## Finding the strain along [0001] under uniaxial stress that gives Zn4Te3Se (R3m) the wanted transverse strain

Task: find the strain along [0001] under uniaxial stress at which the transverse strain of Zn4Te3Se (R3m) reaches -0.182 %, within 0.040 %. We answer this with Stillinger-Weber calculations in LAMMPS 22 Jul 2025. You can run the calculation at -1.5, -0.75, +0.75 and +1.5 %, but at no other setting.

The search starts at +1.5 %, with a result of -0.412 %. With +0.75 % we get -0.205 %. We chose this setting because the last value was too low and a crystal that is stretched in one direction usually shrinks across it. This is within the tolerance, so the search ends.